**Sb3AsTe3Se3 (Cm): locating the pressure that yields a chosen lattice parameter b**

The aim is to find the pressure that brings the lattice parameter b of Sb3AsTe3Se3 (Cm) to 4.006 Å, within a tolerance of 0.005 Å. The calculations are carried out with PBE+D3(BJ) in SIESTA. Only the settings 0, 2, 4 and 6 GPa were available for the calculations.

The initial run at 6 GPa returned 3.971 Å. It is known that pressure usually shortens the lattice parameters. As the present value is too low, the search moved to 4 GPa, which gave 4.004 Å. The result agrees with the target of 4.006 Å within the tolerance, so no further runs are needed. The search took two runs.